### Screening crystals of three elements by band gap

Among 12 crystals of three elements, I want one whose band gap is 4.029 eV, within 0.100 eV. I run PBEsol in Quantum ESPRESSO, one candidate after another. The geometries come from an earlier PBE relaxation.

The mean atomic mass of each candidate is already known:

| candidate | structure | mean atomic mass (u) |
|---|---|---|
| SiGe6O8 | P6_3mc | 39.46 |
| Al2In3Sb5 | I-4m2 | 100.72 |
| CoCu5Sn2 | Pmm2 | 76.76 |
| Cr2AlC | P6_3/mmc | 35.75 |
| HfWO5 | Pmn2_1 | 63.19 |
| InBO3 | R-3c | 34.73 |
| InCuAg | R3m | 95.41 |
| TaAlO4 | Cmc2_1 | 45.32 |
| BaInF3 | cubic perovskite | 61.83 |
| ScAlO3 | C2/m | 23.99 |
| SrZrO3 | cubic perovskite | 45.37 |
| ZrTi3O8 | C222 | 30.23 |

Earlier results for crystals of three elements show that those with a higher mean atomic mass mostly have a smaller band gap. I use this to choose candidates.

1. First candidate: HfWO5. Result: 0.947 eV.
2. Below target. The next choice is ScAlO3, with a lower mean atomic mass of 23.99 u, giving 3.985 eV.

Done: ScAlO3, with 3.985 eV.